To find which of 13 crystals that contain tin reaches an elastic constant C11 of 172.16 GPa (within 3.00 GPa), I calculated candidates one after the other using LDA in CP2K 2026.2. Earlier calculations already give the mean nearest-neighbour distance of every candidate, listed below.

| candidate | structure | mean nearest-neighbour distance (Å) |
|---|---|---|
| Sn2TeS | R-3m | 2.935 |
| SnSe | rock salt | 2.944 |
| ZnSnTeSe | P4/mmm | 2.853 |
| Ni2Sn | P6_3/mmc | 2.470 |
| SnS | rock salt | 2.846 |
| ZnSn3S4 | Pm-3m | 2.770 |
| RbSnAs | P6_3mc | 2.907 |
| ZrSnTe | P4/nmm | 2.956 |
| SnPb2SeS2 | I4/mmm | 2.887 |
| GeSnTeSe | P4/mmm | 2.939 |
| SnPb3Te3Se | P4/mmm | 3.068 |
| CdSn3S4 | Pm-3m | 2.808 |
| SnO | rock salt | 2.502 |

Among crystals that contain tin, a larger mean nearest-neighbour distance has mostly gone with a lower elastic constant C11 in earlier results. That steered which candidate I picked next.

First up was Sn2TeS, with a result of 100.90 GPa. That is too low, so the next candidate needed a smaller mean nearest-neighbour distance: ZnSn3S4, with 2.770 Å. It gave 157.55 GPa. Since the result was too low, I moved to a crystal with a smaller mean nearest-neighbour distance, SnO (2.502 Å), and got 172.80 GPa. This one fits, and the search ended after three runs.